To locate the strain along [100] under uniaxial stress that brings the uniaxial stress of ZrHf2NbO8 (Pmm2) to 3.22 GPa (tolerance 0.40 GPa), we carried out a series of PBE calculations with Quantum ESPRESSO 7.5. Calculations are available only at the following settings: -1.5, -0.75, +0.75 and +1.5 %.

The search started at +0.75 % with a result of 1.74 GPa. Because more stretching needs more tensile stress, a value that is too low indicates on which side the target lies. The next run was therefore made at +1.5 % and yielded 3.42 GPa. The target is thus met at +1.5 %, where the calculation gives 3.42 GPa. Interpolation between the calculated points places the exact value of 3.22 GPa near +1.411 %.